# Searching crystals that contain tungsten for a target formation energy

Which of 12 crystals that contain tungsten has a formation energy of −0.32 eV/atom, within 0.04 eV/atom? Candidates were calculated one after another with PBEsol in the unnamed code. Already known for all candidates, the mean atomic mass is shown below.

| candidate | mean atomic mass (u) |
|---|---|
| W2B (I4/mcm) | 126.16 |
| TaV2WC4 (C2/m) | 64.34 |
| W2Se3O3 (Cmm2) | 81.57 |
| ZrW2N3 (I4/mmm) | 83.49 |
| W2MoSi4Ge2 (Fmm2) | 80.14 |
| TiAlWC (P-6m2) | 67.67 |
| NbAl6W (Cmmm) | 54.83 |
| TiNbCo8W2 (R3m) | 81.66 |
| TiTaW2 (P4/mmm) | 149.12 |
| W2Si3 (I4/mmm) | 90.39 |
| AlCu2W (P4/mmm) | 84.48 |
| HfWO5 (Pmn2_1) | 63.19 |

In earlier results for crystals that contain tungsten, those with a higher mean atomic mass were mostly found to have a higher formation energy, and the candidates were selected accordingly. Starting with TiTaW2, we obtain a formation energy of −0.01 eV/atom. With the value above the target, we turned to W2B, whose mean atomic mass is lower at 126.16 u, giving −0.30 eV/atom. This crystal is therefore the one sought, and the search ended after two runs.